# Selecting from crystals of three elements by effective hole mass

Goal: an effective hole mass of 1.802 mₑ (tolerance 0.060 mₑ) among 10 crystals of three elements. Method: PBE in GPAW, one candidate per run. From earlier calculations I already have the band gap for every candidate, as shown in the following table.

\begin{tabular}{lr}
\hline
candidate & band gap (eV) \\
\hline
MnCdTe2 (P3m1) & 0.40 \\
YScO3 (P3m1) & 3.61 \\
Na3Li3As2 (P3m1) & 0.67 \\
ScInSe3 (R-3c) & 0.53 \\
CsRbAu2 (P4/mmm) & 0.69 \\
Al4As3P (Amm2) & 1.34 \\
Al4As3P (P3m1) & 1.66 \\
SiCO4 (P321) & 5.60 \\
AlGaS3 (Cc) & 2.08 \\
ZnCO3 (R-3c) & 3.60 \\
\hline
\end{tabular}

To choose among the candidates, I rely on earlier results for crystals of three elements, which show that those with a larger band gap mostly have a larger effective hole mass. My first calculation was for Al4As3P (P3m1). It gave 0.300 mₑ. The result is below the target. Next came SiCO4, with a larger band gap of 5.60 eV, which gave 1.774 mₑ. This crystal is the one I was looking for.